The question is at which strain along [0001] under uniaxial stress the minimum direct gap of Mg8SeS7 (P3m1) reaches 2.640 eV, within 0.007 eV. Calculations with PBE in CP2K 2026.2 are used to answer it. The geometries used here come from an earlier relaxation with PBEsol. No settings other than -1, -0.5, 0 and +0.5 % can be run.

At −1 %, the first calculation gives 2.691 eV. The first run used an extreme setting, and its value was too high. Only settings on one side therefore remain. The next run uses −0.5 %. It gives 2.658 eV. A linear estimate based on the two most recent runs gives about −0.23 %. The nearest setting available is 0 %, and the result there is 2.624 eV. Between −0.5 % and 0 % there is no further setting to try. The target of 2.640 eV lies between their results, yet both miss the tolerance. The nearer result, 2.624 eV, belongs to 0 %. A linear estimate puts the crossing at about −0.24 %.

The complete sequence of runs is given in the table that follows.

| strain (%) | minimum direct gap (eV) |
|---|---|
| −1 | 2.691 |
| −0.5 | 2.658 |
| 0 | 2.624 |